Calculations with PBEsol in GPAW 26.7.0 are used to establish the pressure that gives MgAg2 (Cmcm) a mean nearest-neighbour distance of 2.7287 Å, to within 0.0040 Å. Calculations are available only at the settings 0, 4, 8 and 12 GPa.

A first calculation is made at 0 GPa, with the result 2.8151 Å. The current value being too high, the next setting is taken on the side indicated by the fact that pressure usually brings the atoms closer together. At 8 GPa, 2.7533 Å is found. From a straight line through the two latest points, the target is expected at about 11.2 GPa. A run at 12 GPa, the nearest possible setting, gives 2.7285 Å. The target of 2.7287 Å is thus reached within the tolerance, and the search ends here.